## Data for Ti4AlCoN2 (P-6m2): lattice parameter c against pressure

Sought: the pressure that gives Ti4AlCoN2 (P-6m2) a lattice parameter c of 12.9271 Å, within 0.0070 Å. All runs were made with PBEsol in VASP. No settings other than 0, 1.5, 3 and 4.5 GPa were considered in the calculations.

The first run, at 3 GPa, gives 12.9057 Å. The next run used 1.5 GPa, which gave 12.9414 Å. This setting was chosen on the side indicated by physics, since pressure usually shortens the lattice parameters and the preceding value was too low. Between the neighbouring settings 1.5 GPa and 3 GPa the result passes through the target 12.9271 Å, but neither setting gives a value within the tolerance. A straight line through the two results meets the target at about 2.1 GPa. The closer setting is 1.5 GPa, with 12.9414 Å.